The task is to find the pressure at which MoS2 (R3m) has a lattice parameter c of 17.39 Å, to within 0.02 Å. I use LDA in CP2K for the runs. Only the following settings can be used for a run: 0, 0.5, 1 and 2 GPa.

The first run, at 0 GPa, gives 17.79 Å. So far the result has been too high. Pressure usually shortens the lattice parameters, which is why I chose 0.5 GPa for the next run. The result was 17.67 Å. From the last two runs, a linear estimate gives roughly 1.67 GPa. I use 2 GPa, as close as the settings allow, and get 17.38 Å. That is within the tolerance, so the search stops here.